Tuning the minimum direct gap of NaLiTa2O4 (P-3m1) through the biaxial strain in the (0001) plane

Calculations with VASP, using PBE, are employed to determine the biaxial strain in the (0001) plane at which the minimum direct gap of NaLiTa2O4 (P-3m1) equals 1.25 eV to within 0.03 eV. Calculations are, however, available only at -0.8, 0, +0.8 and +1.6 %, so the answer must be drawn from these settings alone.

The first run, at 0 %, gives 1.65 eV.

This is too high, and a single run does not show in which direction to proceed, so a second run is made at -0.8 %. It gives 1.87 eV.

Taking the last two results to lie on a straight line gives an estimate of about +1.45 %, and the run is made at the nearest available setting, +1.6 %. It gives 1.24 eV.

As this is within the tolerance of the target, the search is complete, having required three runs in all.